Here the target is a mean nearest-neighbour distance of 2.530 Å for TiPt3Se8 (C2/m), within 0.001 Å, and the quantity we vary is the biaxial strain in the (100) plane. Calculations are done with rev-vdW-DF2 in VASP 6.6.1. Keep in mind that calculations are available only at -2.4, -1.2, 0, +1.2 and +2.4 %, so the answer has to be one of these settings.

A first run at 0 % gives 2.543 Å.

So far the result is too high. Recall that stretching a crystal usually moves its atoms apart. Following that, we try −2.4 % next and obtain 2.530 Å.

This meets the target of 2.530 Å within the tolerance, so no further runs are needed.